Volume per atom of TiZnO3 (Pna2_1) as a function of biaxial strain in the (001) plane

This section finds the biaxial strain in the (001) plane giving TiZnO3 (Pna2_1) a volume per atom of 10.8 Å³, within 0.1 Å³, using PBE calculations in the unnamed plane-wave code. The permitted settings are -1.5, 0, +1.5 and +3 %. No other values can be requested.

At 0 %, the first calculation yields 10.4 Å³.

The current value is too low. Since stretching a crystal usually gives it more volume, the next setting is +3 %, which gives 10.8 Å³. This value meets the target within the tolerance, and the search is finished after two runs.